The band gap of crystals of space group R-3m that contain oxygen and the search for a target value

Among 9 crystals of space group R-3m that contain oxygen, we search for one with a band gap of 4.6 eV within 0.1 eV, calculating each candidate separately with HSE06@PBE in GPAW 26.7.0. All structures used here had first been relaxed with r2SCAN.

The candidates and their known mean atomic masses are listed in the table.

| candidate | mean atomic mass (u) |
|---|---|
| K2CaC2O6 | 21.7 |
| LaAgO2 | 69.7 |
| LaOF | 58.0 |
| Sr3As2O8 | 41.6 |
| BiOF | 81.3 |
| Ba2ZnB2O6 | 41.6 |
| AgBiO2 | 87.2 |
| HfSiO4 | 45.1 |
| Zn2AlGa3O8 | 35.4 |

The next candidate was chosen using a trend from earlier results for crystals of space group R-3m that contain oxygen: a higher mean atomic mass mostly goes with a smaller band gap.

The first calculation, for HfSiO4, gives 3.4 eV.

The value lies below the target. The next candidate, K2CaC2O6, has a lower mean atomic mass of 21.7 u and gives 6.5 eV.

From a straight line through the last two results, the target should lie at a mean atomic mass of about 36.0 u. Zn2AlGa3O8, at 35.4 u, is the nearest of those left and gives 4.7 eV.

The result matches the target of 4.6 eV within the tolerance, so this crystal is the one sought.